### Searching crystals of space group R-3m that contain oxygen for a given Fermi velocity

The aim is to find, among 12 crystals of space group R-3m that contain oxygen, a crystal whose Fermi velocity is 7.56 ×10⁵ m/s to within 0.20 ×10⁵ m/s. Candidates were calculated one after another using LDA in VASP 6.6.1.

The following table gives the previously known mean atomic mass for every candidate.

| candidate | mean atomic mass (u) |
|---|---|
| CoPtO2 | 71.5 |
| NaWO2 | 59.7 |
| Zr2CO | 52.6 |
| Cr2CO | 33.0 |
| Sn2CO | 66.4 |
| Hf2CO | 96.2 |
| Fe2CO | 34.9 |
| Sc2AsO | 45.2 |
| NiPdO2 | 49.3 |
| Mn2CO | 34.5 |
| NaMoO2 | 37.7 |
| Ca2O | 32.1 |

Earlier results for crystals of space group R-3m that contain oxygen show that those with a higher mean atomic mass mostly have a higher Fermi velocity. This tendency guides the choice of the next candidate. For Sn2CO, the first candidate, the calculated Fermi velocity is 6.18 ×10⁵ m/s. The value lies below the target. CoPtO2, whose mean atomic mass is higher at 71.5 u, is therefore calculated next and gives 5.74 ×10⁵ m/s. Contrary to the rule of thumb, the result for CoPtO2 moved away from the target, so the mean atomic mass is evidently not the only factor. The search continues. As the result falls short of the target, the search moves to a higher mean atomic mass. The next candidate, Hf2CO (96.2 u), yields 7.50 ×10⁵ m/s. This is the crystal that was looked for, and the search concludes after three runs.